For Ni3Ge (Cu3Au type), the pressure is varied until the volume per atom comes to 10.59 Å³, within 0.03 Å³. The calculations use PBEsol in the unnamed code. The choice of setting is restricted to 0, 4, 8 and 12 GPa.

Starting at 0 GPa gives 10.95 Å³. Pressure lowers the volume per atom. With the value too high, 8 GPa is the next setting, and it yields 10.59 Å³. This is within the tolerance, and the search ends after two runs.